Goal: a formation energy of -2.40 eV/atom, within 0.10 eV/atom, among 11 crystals of space group I-4. The formation energy comes from r2SCAN calculations in VASP 6.6.1, one candidate at a time.

Earlier calculations already give the volume per atom for every candidate. These values are collected in the following table.

| candidate | volume per atom (Å³) |
|---|---|
| HfSi5N8 | 10.4 |
| BaWMoPbO8 | 15.9 |
| CuAgHgSnS4 | 22.9 |
| Mg2SiPbP4 | 23.5 |
| CaCu2GeTe4 | 30.8 |
| BaMgZrHfO6 | 13.2 |
| Hf2NbVO8 | 10.6 |
| CuAgHgSiS4 | 20.7 |
| CuAgHgGeS4 | 21.4 |
| Hg2GeSnAs4 | 27.0 |
| ZnAlGaO4 | 12.4 |

Earlier results for crystals of space group I-4 show that those with a larger volume per atom mostly have a higher formation energy. This guides the choice of the next candidate.

The calculation for Hg2GeSnAs4, the first candidate, gives -0.02 eV/atom.

Since the value is too high, a smaller volume per atom is needed. BaMgZrHfO6 has 13.2 Å³ and gives -3.41 eV/atom.

A straight line through the last two results puts the target at a volume per atom of about 17.3 Å³. Of those left, BaWMoPbO8 comes nearest (15.9 Å³). It gives -2.44 eV/atom.

That matches the target of -2.40 eV/atom, and the search stops after three runs.